## Finding the pressure that gives MgSnTeS (P4/mmm) a chosen lattice parameter c

For MgSnTeS (P4/mmm), we search for the pressure that brings the lattice parameter c to 6.0533 Å, allowing a deviation of 0.0040 Å. All runs use PBE in VASP. Only the following settings are available for runs: 0, 0.5, 1, 1.5 and 2 GPa.

We begin at 0 GPa and obtain 6.1006 Å. Because pressure usually shortens the lattice parameters, a result that is too high points toward 1 GPa. Running at 1 GPa, we obtain 6.0556 Å. That is within the tolerance, and the search is complete.